Which of 14 crystals that contain tantalum has a density of states near the Fermi level of 0.772 states/eV per atom, within 0.030 states/eV per atom? The density of states near the Fermi level is calculated with PW91 in GPAW, one candidate at a time. All crystal structures are those relaxed with PBEsol before the present runs.

Candidates listed with their known mean atomic mass:

| candidate | structure | mean atomic mass (u) |
|---|---|---|
| ZrTaPb2O6 | P4/mmm | 78.26 |
| Ta2Si3Ge | Amm2 | 86.46 |
| TaC | P-62m | 96.48 |
| TaSiC2 | R3m | 58.26 |
| TaWMo2N4 | P3m1 | 76.59 |
| TaP | P-62m | 105.96 |
| TaVC2 | P4/mmm | 63.98 |
| TaNbMo3 | Cm | 112.34 |
| TaSi2 | I4/mmm | 79.04 |
| Ta2NbN3 | P-62m | 82.80 |
| TaRu2W | Pmmm | 141.73 |
| TiTaFe2 | Heusler | 85.13 |
| TaCo4Ir2W | Amm2 | 123.12 |
| TiTa3 | R-3m | 147.68 |

Within crystals that contain tantalum, earlier data link a higher mean atomic mass with a higher density of states near the Fermi level in most cases. This guides the choice, and the rule is not applied beyond crystals that contain tantalum.

First candidate: TiTa3, giving 1.570 states/eV per atom.

The result exceeds the target. Next is Ta2Si3Ge, whose mean atomic mass is lower at 86.46 u, and it gives 0.280 states/eV per atom.

The last two results, joined by a straight line, point to a mean atomic mass of about 109.81 u. Of the remaining crystals, TaNbMo3 (112.34 u) is nearest, with 0.542 states/eV per atom.

By linear estimate from the last two results, the target lies near a mean atomic mass of 135.06 u. The closest remaining candidate, TaRu2W at 141.73 u, gives 1.050 states/eV per atom.

A linear estimate through the last two points gives a mean atomic mass of about 125.65 u, so TaCo4Ir2W, at 123.12 u, is next. It yields 0.756 states/eV per atom.

This crystal is the one that was looked for. No further candidates are checked.